At which share of Pd replaced by Pt does the density of FePd3 (Pmmm) reach 10.51 g/cm³, within 0.40 g/cm³? Calculations with PBE in VASP 6.6.1 answer this. Calculations can be done for 0, 33.3, 50, 83.3 and 100 % and for no other setting.

We start at 83.3 %. The result is 16.69 g/cm³. The value is too high. With one point the direction is unclear. At 100 %, the second run gives 17.84 g/cm³.

Wrong direction. The next run goes to the other side, at 33.3 %, and yields 13.08 g/cm³. That step helped, but not enough. We go on to 0 %. There the value is 10.62 g/cm³. The result lies within the tolerance. No further runs are needed.